# Finding the biaxial strain in the (010) plane that gives SeS2 (C2) a chosen density

The question is which biaxial strain in the (010) plane brings the density of SeS2 (C2) to 3.340 g/cm³ within 0.005 g/cm³. It is answered by runs with PBE+D3(BJ) in the unnamed plane-wave code. The available settings are limited to -2, -1, 0, +1 and +2 %.

The search starts at -2 %. The result is 3.390 g/cm³. So far the value is too high. It is known that stretching a crystal usually lowers its density. This points to 0 % as the next setting. The result is 3.338 g/cm³. This matches the target of 3.340 g/cm³ within the tolerance. The search stops here.